Memo: biaxial strain in the (001) plane needed to reach a target mean nearest-neighbour distance for Al2SbAs (P-4m2)

The task is to locate the biaxial strain in the (001) plane at which Al2SbAs (P-4m2) reaches a mean nearest-neighbour distance of 2.5370 Å, with a tolerance of 0.0010 Å. Calculations were done with PBEsol in GPAW. Runs are available only at -0.75, 0, +0.75 and +1.5 %.

The first run, at 0 %, gives 2.5328 Å. So far the value is too low, and stretching a crystal usually moves its atoms apart. On that basis +1.5 % is next. Outcome: 2.5464 Å. The next setting comes from a straight line through the last two runs, which hits the target at roughly +0.46 %. Nearest available is +0.75 %, with 2.5396 Å. The search ends without a match. The target of 2.5370 Å lies between the results for 0 % and +0.75 %, two neighbouring settings, but neither is within tolerance. The closest is +0.75 %, with 2.5396 Å. A straight line between the two results reaches the target at about +0.46 %.